# Determining the thickness of a film with (110) faces that yields a target mean nearest-neighbour distance in Li3Sb (Fm-3m)

For Li3Sb (Fm-3m), the thickness of a film with (110) faces is to be found at which the mean nearest-neighbour distance equals 2.657 Å within 0.005 Å. To this end, a series of calculations is performed in UPET with PET-OMat-S. Runs were possible at 4.6, 9.3, 13.9 and 18.5 Å only, and the discussion below is confined to these settings.

A first run is made at 9.3 Å, yielding 2.714 Å. This value is above the target, and a single run does not reveal in which direction the setting should change. A second calculation is therefore made at 4.6 Å, giving 2.658 Å. The target is reached at 4.6 Å, with a value of 2.658 Å, after two runs.